The mean nearest-neighbour distance of NiPdPtRu3 (Pmm2) as a function of biaxial strain in the (001) plane

At which biaxial strain in the (001) plane the mean nearest-neighbour distance of NiPdPtRu3 (Pmm2) reaches 2.552 Å, within 0.002 Å, is determined below by a series of PBE calculations in VASP. The available runs are restricted to the settings -1, 0, +1 and +2 %.

A first calculation at 0 % gives 2.568 Å. This is above the target, and a single run does not show in which direction to move. A second run is therefore made at -1 %. It gives 2.581 Å. A straight line through the last two runs reaches the target at about +1.2 %. The nearest available setting is +1 %, which gives 2.556 Å. Since the last step did not go far enough, the setting is advanced to +2 %, which yields 2.544 Å. No available setting reproduces the target of 2.552 Å within the tolerance. It lies between the results for the neighbouring settings +1 % and +2 %, of which +1 % is closer, with 2.556 Å. Linear interpolation between the two gives about +1.3 %.